The aim was to find the biaxial strain in the (100) plane at which the volume per atom of GeSnPb3C3 (Pm) reached 20.81 Å³, within 0.05 Å³. This was done with MACE-MPA-0 calculations in MACE. Runs could be performed only at -2, -1, 0, +1 and +2 %.

A first run was made at 0 % and gave 21.16 Å³. At this stage the result was too high. It is known that stretching a crystal usually gives it more volume, so the search moved to −2 %. There the value was 20.67 Å³. Drawing a straight line through the last two results placed the target near −1.4 %. The closest setting available was −1 %, and it gave 20.91 Å³. For −2 % and −1 %, two neighbouring settings, the results enclosed the target of 20.81 Å³ without either coming within the tolerance. I therefore recorded −1 % as the closest, with 20.91 Å³. Along a straight line between the two results, the target was reached at about −1.4 %.

Each run described above appears in the table below, ordered by when it was made.

<table>
<tr><th>strain (%)</th><th>volume per atom (Å³)</th></tr>
<tr><td>0</td><td>21.16</td></tr>
<tr><td>−2</td><td>20.67</td></tr>
<tr><td>−1</td><td>20.91</td></tr>
</table>